# Finding the biaxial strain in the (10-10) plane that gives Tl2Ni3S2 (R-3m) the wanted strain normal to the plane

Goal: find the biaxial strain in the (10-10) plane that brings the strain normal to the plane of Tl2Ni3S2 (R-3m) to -2.50 %, give or take 0.30 %. Method: PET-OMAD-S, code: UPET. Only -3, -1.5, +1.5 and +3 % are available as settings for a run.

At -3 % the result is 3.28 %. The value so far is too high. Since a crystal that is stretched in a plane usually gets thinner across it, the next setting to try is -1.5 %, which gives 1.52 %. Drawing a straight line through the last two points puts the target near +1.9 %. So we go to +1.5 %, which gives -1.33 %. A straight line through the last two runs reaches the target at about +2.7 %. The nearest setting we can use is +3 %, and it gives -2.54 %. The result lies within the tolerance, and we stop the search at this point.